For InCuAg2 (P3m1), we search for the pressure that brings the volume per atom to 16.789 Å³, allowing a deviation of 0.050 Å³. All runs use PET-OMAD-S in UPET. Only the following settings are available for runs: 0, 2, 4 and 6 GPa.

We begin at 0 GPa and obtain 17.176 Å³.

Our current result is too high. We know that pressure lowers the volume per atom, and this tells us to move to 2 GPa. There the value is 16.810 Å³. That is within the tolerance, and the search is complete.